Our aim is to tune the biaxial strain in the (110) plane until the effective hole mass of Rb2CaH4 (I4/mmm) equals 1.269 mₑ within 0.007 mₑ, with every step computed using PBEsol in VASP 6.6.1. A run is possible at each of -3, -2, -1 and 0 %, and these are the only settings we can use.

At -3 %, the initial run gives a value of 1.246 mₑ. The first run already used a setting at one end of the available range, and its value came out too low. Only settings on one side of it are therefore left to try, so the search moves on to -1 %, which gives 1.320 mₑ. The linear estimate based on the two most recent runs is about -2.4 %. Since -2 % is the nearest setting available, we calculate there and find 1.282 mₑ. Between the neighbouring settings -3 % and -2 % the result passes the target of 1.269 mₑ, but neither of them lands within the tolerance. The search therefore stops here, with -2 % as the closest setting at 1.282 mₑ. Drawing a straight line between the two results, one would expect to hit the target at about -2.4 %.

All of the calculations mentioned above appear in the table below, listed in the order in which they were run.

```
strain (%)  hole mass (mₑ)
-3                   1.246
-1                   1.320
-2                   1.282
```